This section searches for the strain along [001] under uniaxial stress at which Mg2GaAgTe4 (I-42m) has a volume per atom of 32.360 Å³, within 0.020 Å³. The runs use HISS in the unnamed plane-wave code. No values are stored for settings other than 0, +1.5, +3 and +4.5 %.

First, at 0 %: 32.025 Å³. So far the result is too low, and stretching a crystal usually gives it more volume. This points to +1.5 % as the next setting. It gives 32.130 Å³.

Following a straight line through the last two points, the target should be reached near +4.8 %. At +4.5 %, the closest available setting, the result is 32.347 Å³. This is within the tolerance, so the search ends here.